Which of 10 crystals of space group P-4m2 has a bulk modulus of 47.4 GPa, within 3.0 GPa? The bulk modulus is calculated with SevenNet-l3i5 in SevenNet, one candidate at a time.

The candidates and their mean nearest-neighbour distances, as obtained in earlier calculations, are as follows.

\begin{tabular}{lr}
\hline
candidate & mean nearest-neighbour distance (Å) \\
\hline
GaInN2 & 2.0412 \\
In6SbAs2P3 & 2.6394 \\
SiGeSn2 & 2.6187 \\
CdSnAs2 & 2.6782 \\
GaInSb2 & 2.7482 \\
GaInBi2 & 2.8347 \\
Sc2MnFeSi2 & 2.5124 \\
GeSn2C & 2.3729 \\
GaInP2 & 2.4494 \\
GaInAs2 & 2.5573 \\
\hline
\end{tabular}

Earlier results show a trend for crystals of space group P-4m2. Those whose mean nearest-neighbour distance is larger mostly have a lower bulk modulus, and this guides the selection.

For Sc2MnFeSi2, the first candidate, the bulk modulus comes out at 115.1 GPa.

The result exceeds the target. Moving to a larger mean nearest-neighbour distance, we take GaInBi2 (2.8347 Å), which gives 38.0 GPa.

From a straight line through the last two points, the target lies at a mean nearest-neighbour distance of about 2.7954 Å, so GaInSb2, the nearest remaining candidate at 2.7482 Å, is next and gives 32.5 GPa.

The result for GaInSb2 moved away from the target, against the rule of thumb, so the mean nearest-neighbour distance is not all that counts. The search continues. Since the value is below the target, the next candidate has a smaller mean nearest-neighbour distance: In6SbAs2P3 at 2.6394 Å, giving 48.0 GPa.

This crystal fits the requirement within the tolerance, which completes the search after four runs.